### Searching crystals that contain nickel for a given density

Problem: 11 crystals that contain nickel are candidates for a density of 10.6 g/cm³, within 0.2 g/cm³. We calculate them one by one with r2SCAN in the unnamed code. For each candidate, the mean atomic mass is given:

| candidate | mean atomic mass (u) |
|---|---|
| Ni2CuPb (P3m1) | 97.0 |
| SrNiWAs2 (I-4m2) | 96.0 |
| Ni2Pd2Ir4Si5Ge3 (Pm) | 91.1 |
| CoNi3Si2Ge2 (Pm) | 54.6 |
| CdNiO2 (P3m1) | 50.8 |
| VNi4Mo (Pmmn) | 63.6 |
| Ti2NiPdSi4 (Pm) | 46.6 |
| Co3NiSi8 (Cmmm) | 38.3 |
| LaNi2B2C (I4/mmm) | 48.3 |
| Ni2SnBi (P-3m1) | 111.3 |
| Ni3PtSi3Ge (Pm) | 66.0 |

Guide: in earlier results for crystals that contain nickel, the density is mostly higher where the mean atomic mass is higher.

Calculating Co3NiSi8 first yields a density of 5.1 g/cm³. To bring the value up, we choose a higher mean atomic mass. Ni2CuPb has 97.0 u and gives 11.7 g/cm³. By a straight line through the last two points, the target needs a mean atomic mass near 87.2 u. Ni2Pd2Ir4Si5Ge3, with 91.1 u, is closest among the rest and yields 10.5 g/cm³. The search ends here: this crystal is the one sought, after three runs.